Adjusting share of Sn replaced by Hf to reach a target density in Sn2SeS3 (P-3m1)

At which share of Sn replaced by Hf does Sn2SeS3 (P-3m1) have a density of 6.06 g/cm³, to within 0.08 g/cm³? Calculations with PBE+D3(BJ) in the unnamed code are used to answer this. We can run the calculations at 0, 25, 50, 75 and 100 %, and at no other settings.

At 50 %, the first result is 5.67 g/cm³. Since the value is too low and a single run gives no direction, 25 % is tried next, with a result of 5.27 g/cm³. Next, 75 % is chosen as the setting nearest to 74 %, where a straight line through the last two runs meets the target. It gives 6.10 g/cm³. With this result inside the tolerance, no further runs are needed.